Screening crystals of space group P3m1 that contain nitrogen for a target band gap

I am looking for a crystal among 12 crystals of space group P3m1 that contain nitrogen whose band gap is 1.4 eV, give or take 0.2 eV. Each candidate is calculated separately with HSE06 in VASP. Before these calculations, all structures had been relaxed with r2SCAN. The mean atomic mass is already known for every candidate and is listed below.

```
candidate  mean atomic mass (u)
ScGaN2                    35.67
Al2In4PN5                 51.19
Ga5BSb2N4                 54.91
AlGa2SbN2                 52.70
ScIn5N6                   58.59
ScBN2                     20.95
ScAlInN3                  38.13
Ga5In3N8                  50.32
ScInN2                    46.95
ScAlN2                    24.99
AlB2N3                    15.10
Al6AsPN4                  26.98
```

Earlier results for crystals of space group P3m1 that contain nitrogen show that those with a higher mean atomic mass mostly have a smaller band gap. This relation guides the choice among the candidates.

Starting with ScInN2, I obtain a band gap of 1.8 eV.

That is too high, so the next candidate should have a higher mean atomic mass. I chose Ga5In3N8, whose mean atomic mass is 50.32 u. It gives 1.3 eV.

That matches the target of 1.4 eV, and the search ends after two runs.